### The biaxial strain in the (10-10) plane at which Li9P2N (R-3m) reaches a target in-plane stress

Calculations with PBEsol in SIESTA were used to find the biaxial strain in the (10-10) plane at which Li9P2N (R-3m) has an in-plane stress of 1.4 GPa, within 0.3 GPa. No setting other than -3, -1.5, +1.5 and +3 % is accessible to the calculations.

At +3 %, the first calculation gave 2.2 GPa.

So far the result is too high. It is known that more stretching needs more tensile stress. The search therefore moves to +1.5 %. There the value is 1.2 GPa.

This meets the tolerance. In total, the search required two runs.